Calculations with LDA in CP2K were made, one candidate at a time, to find which of 12 films with (010) faces had an ionisation energy of 5.89 eV within 0.08 eV. Relaxation of the structures had been done with r2SCAN, ahead of the calculations listed here.

Earlier calculations had already given the band gap of every candidate. These values are listed below.

| candidate | crystal structure | film | band gap (eV) |
|---|---|---|---|
| Al2AsN(010) | Cm | 7.1 Å | 0.523 |
| MgZnO2(010) | Cm | 8.2 Å | 1.960 |
| Al2Ga3InSb6(010) | Cm | 19.7 Å | 0.423 |
| AlGa3P2N2(010) | Cm | 8.8 Å | 1.341 |
| Sc4AlInN6(010) | C2/m | 9.4 Å | 1.018 |
| In3BiS6(010) | P2_1/m | 7.7 Å | 1.136 |
| Al4As3P(010) | Cm | 4.0 Å | 2.043 |
| Al2In2BP5(010) | Cm | 7.7 Å | 1.201 |
| V2Mn2O7(010) | C2/m | 12.8 Å | 0.448 |
| Sc3AlN4(010) | C2/m | 7.7 Å | 0.547 |
| In5AsP3N(010) | Imm2 | 4.1 Å | 0.411 |
| Ga3AlN4(010) | Cm | 4.7 Å | 1.377 |

The choice was guided by earlier results for films with (010) faces, in which a larger band gap mostly went with a higher ionisation energy. For In5AsP3N(010), the first candidate, the ionisation energy came out as 5.17 eV. Too low, so the search moved to a larger band gap, choosing Sc4AlInN6(010) at 1.018 eV. It gave 3.94 eV. Against the rule of thumb, Sc4AlInN6(010) took the result further from the target. The band gap was clearly not the only factor, and the search continued. Being too low, the result pointed to a larger band gap. MgZnO2(010) (1.960 eV) was calculated next and gave 5.93 eV. This was the crystal that was sought, and the search stopped after three runs.